This search goes through 10 films with (10-10) faces, one at a time, until one shows a surface energy of 2.05 J/m² within 0.09 J/m². Method: PET-OMat-S in UPET 0.3.1. Each candidate and its mean nearest-neighbour distance, computed earlier:

| candidate | crystal structure | film | mean nearest-neighbour distance (Å) |
|---|---|---|---|
| AlSb(10-10) | wurtzite | 11.4 Å | 2.66 |
| RuMoP(10-10) | P-62m | 10.5 Å | 2.36 |
| K5AuSb2(10-10) | R-3m | 6.9 Å | 3.12 |
| MnCrSe2(10-10) | P-3m1 | 13.2 Å | 2.62 |
| MoN(10-10) | P6_3/mmc | 5.0 Å | 2.11 |
| MnSb(10-10) | NiAs type | 3.5 Å | 2.69 |
| Y2In(10-10) | P6_3/mmc | 13.8 Å | 3.17 |
| NiCuSb2(10-10) | P-3m1 | 14.0 Å | 2.55 |
| ZrHf2CN2(10-10) | P-3m1 | 11.3 Å | 2.17 |
| TiTaC2(10-10) | R-3m | 4.5 Å | 2.04 |

In films with (10-10) faces, mean nearest-neighbour distance is a useful guide, since earlier results mostly pair a larger mean nearest-neighbour distance with a lower surface energy. A first calculation for MnCrSe2(10-10) gives 0.41 J/m². That is below the target, so the next candidate should have a smaller mean nearest-neighbour distance: MoN(10-10), whose mean nearest-neighbour distance is 2.11 Å. It gives 1.56 J/m². To raise the result, the next crystal has a smaller mean nearest-neighbour distance: TiTaC2(10-10), at 2.04 Å. Its calculation gives 3.75 J/m². Nothing found after three runs. Going by the results and the search rule, the mean nearest-neighbour distance sought lies between 2.04 Å and 2.11 Å. No remaining candidate sits in that interval. The nearest result was that of MoN(10-10), 1.56 J/m².